# Which of the crystals of space group R-3m has the wanted band gap

Let us find, among 9 crystals of space group R-3m, one whose band gap is 1.876 eV within 0.050 eV. We calculate the candidates one by one with HSE06+D3 in VASP.

Here is the mean nearest-neighbour distance of each candidate, taken from earlier calculations.

| candidate | mean nearest-neighbour distance (Å) |
|---|---|
| Bi2Te2Se | 3.040 |
| P2Te2S | 2.615 |
| Sb2Te2Se | 2.966 |
| Bi2Te2S | 3.005 |
| ZrHf3S8 | 2.535 |
| InSe | 2.642 |
| CS14 | 1.939 |
| Sc2Te2S | 2.781 |
| PdPt3S8 | 2.367 |

Earlier results for crystals of space group R-3m show that those with a larger mean nearest-neighbour distance mostly have a smaller band gap. We use this to guide the choice. Starting with Sb2Te2Se, we get 0.303 eV. Being below the target, the result points to a smaller mean nearest-neighbour distance. For PdPt3S8 (mean nearest-neighbour distance 2.367 Å), the calculation gave 1.109 eV. This is too low, so a crystal with a smaller mean nearest-neighbour distance is chosen next: CS14, with a mean nearest-neighbour distance of 1.939 Å. It gives 3.632 eV. The search ends without finding a suitable crystal. By our rule and the values computed so far, the mean nearest-neighbour distance should lie between 1.939 Å and 2.367 Å, yet none of the remaining candidates falls there. The closest result was for PdPt3S8, which gave 1.109 eV.